## Screening crystals that contain hafnium by band gap

Which of 9 crystals that contain hafnium attains a band gap of 2.469 eV, within a tolerance of 0.100 eV? Candidates are calculated in turn, at the PBE level in GPAW 26.7.0. Previous calculations provide the formation energy for all of the candidates. These values are given below.

```
candidate           formation energy (eV/atom)
Sr2ZrHfO6 (P4/mmm)                     -3.2755
MgHfO3 (Cmcm)                          -2.9812
HfTiNbN3 (P3m1)                        -1.4510
MgHfTa2O8 (C2)                         -2.9284
ZrHfGe2 (Immm)                         -0.5402
HfTaC2 (R-3m)                          -0.8615
ZrHfVO6 (P3m1)                         -2.8809
BaCaHf2O6 (Pmm2)                       -3.2606
Zr2HfNbS8 (C222)                       -1.2894
```

The choice is guided by earlier results for crystals that contain hafnium, in which the band gap is mostly smaller where the formation energy is higher.

The calculation for Zr2HfNbS8, the first candidate, yields 0.000 eV. The next candidate, MgHfTa2O8, has a lower formation energy, namely -2.9284 eV/atom, since the last result was too low. Its value is 3.836 eV. As the result exceeds the target, the next candidate should have a higher formation energy. HfTiNbN3, with -1.4510 eV/atom, yields 0.000 eV. As the result falls short of the target, the next candidate should have a lower formation energy. ZrHfVO6, with -2.8809 eV/atom, yields 0.000 eV. After four runs, the search ends without a match. The rule that guided it, together with the values obtained, points to a formation energy between -2.9284 eV/atom and -2.8809 eV/atom for a target of 2.469 eV, but no candidate left untried lies in that range. Of the crystals computed, MgHfTa2O8 came closest, with 3.836 eV.